Question: at which biaxial strain in the (0001) plane does the mean nearest-neighbour distance of Co2NiIrAs2 (P-62m) reach 2.3918 Å, within 0.0010 Å? Calculations with PBE in VASP 6.6.1 are used to find out. We can set up runs at -2, -1, 0, +1 and +2 % and at no other setting.

At 0 % the result is 2.3815 Å. Current value too low. As stretching a crystal usually moves its atoms apart, +2 % is the setting to try now. It gives 2.3959 Å.

On a linear estimate the target lies at about +1.4 %. The closest setting that can be run is +1 %: 2.3895 Å. Search ends without a match. +1 % and +2 % are adjacent settings, and 2.3918 Å falls between their results. Neither is within the tolerance. The nearer one is +1 %, with 2.3895 Å. Linear interpolation puts the target at about +1.4 %.